Which pressure brings the lattice parameter a of Cu3Au (Cu3Au type) to 3.7184 Å, within 0.0050 Å? PBEsol calculations in VASP give the answer. Calculations can be done at 0, 4, 8, 12 and 16 GPa and at no other settings.

First run at 16 GPa: 3.6214 Å. Because pressure usually shortens the lattice parameters, a value that is too low points to 8 GPa as the next setting. It gives 3.6636 Å. A straight line through the two latest runs hits the target at about -2.4 GPa. At 0 GPa, the nearest available setting, the result is 3.7153 Å. This meets the target of 3.7184 Å within tolerance, and no further runs are needed.